This section describes how I searched for the biaxial strain in the (001) plane at which the volume per atom of BaSrTi2O6 (Cm) equals 12.66 Å³ within 0.03 Å³, with calculations at the r2SCAN level in the unnamed code. Only 0, +1.5, +3 and +4.5 % can be used as settings.

At +4.5 %, the first calculation yields 13.16 Å³. The value so far is too high. Since stretching a crystal usually gives it more volume, I moved to +1.5 %, which gave 12.66 Å³. This is within the tolerance of the target, so I stopped the search here.